The aim is to find, among 12 crystals of space group R3m, one with a longitudinal speed of sound of 4.988 km/s, within 0.100 km/s. Candidates are calculated one after the other with MACE-MPA-0 in MACE 0.3.16.

From earlier calculations, the mean nearest-neighbour distance is known for each candidate. The values are:

```json
[
  {"candidate": "YSc2In2N5", "mean nearest-neighbour distance (Å)": 2.32},
  {"candidate": "CoNiSi2Ge2", "mean nearest-neighbour distance (Å)": 2.34},
  {"candidate": "GaInSb2", "mean nearest-neighbour distance (Å)": 2.73},
  {"candidate": "Li2CdSi2Sn", "mean nearest-neighbour distance (Å)": 2.63},
  {"candidate": "Ga2In5N7", "mean nearest-neighbour distance (Å)": 2.09},
  {"candidate": "Mn2CoNiSb2", "mean nearest-neighbour distance (Å)": 2.54},
  {"candidate": "Ag6SbPTe6", "mean nearest-neighbour distance (Å)": 2.75},
  {"candidate": "MgGa2O4", "mean nearest-neighbour distance (Å)": 1.96},
  {"candidate": "CuTeCN", "mean nearest-neighbour distance (Å)": 1.58},
  {"candidate": "ZrHf2SnO8", "mean nearest-neighbour distance (Å)": 2.20},
  {"candidate": "HfWGeC", "mean nearest-neighbour distance (Å)": 2.31},
  {"candidate": "Al2CuAg", "mean nearest-neighbour distance (Å)": 2.66}
]
```

Earlier results for crystals of space group R3m show that those with a larger mean nearest-neighbour distance mostly have a lower longitudinal speed of sound. This guides the choice of candidates.

1. The first candidate is MgGa2O4. Its longitudinal speed of sound comes out as 7.135 km/s.
2. Too high. A crystal with a larger mean nearest-neighbour distance is chosen, Mn2CoNiSb2 (2.54 Å), and gives 5.003 km/s.

This crystal is the one sought, and the search stops after two runs.